The question is simple to state: what pressure gives TaNbO4 (Cmmm) a lattice parameter c of 2.8969 Å, to within 0.0020 Å? Calculations with PBE in SIESTA provide the answer. I can only run the calculation at the following settings: 0, 2.5, 5 and 10 GPa.

I begin at 0 GPa, which gives 2.9151 Å. My result is too high at this point. Since pressure usually shortens the lattice parameters, the next setting should be 2.5 GPa. It gives 2.9036 Å.

Fitting a straight line through the two latest runs, I estimate 4.0 GPa. At 5 GPa, the closest setting available, the value is 2.8931 Å. The search ends without a match. 2.5 GPa and 5 GPa are neighbouring settings whose results bracket 2.8969 Å, yet both miss the tolerance. I report 5 GPa as the closest, at 2.8931 Å, and a linear interpolation puts the target near 4.1 GPa.